For AlAgO2 (P6_3/mmc), we look for the biaxial strain in the (11-20) plane at which the band gap equals 1.769 eV within 0.020 eV. Each run uses r2SCAN+D3(BJ) in the unnamed code. The setting must come from the list -1.5, -0.75, 0, +0.75 and +1.5 %, as these are the only values at which a run is possible.

We begin at +0.75 % and obtain 1.848 eV. The result lies above the target. Since a single run does not show the direction, we try +1.5 % next and obtain 1.758 eV. Here the result reaches the target of 1.769 eV within the tolerance, and the search ends. Interpolation places the setting for exactly 1.769 eV at about +1.408 %.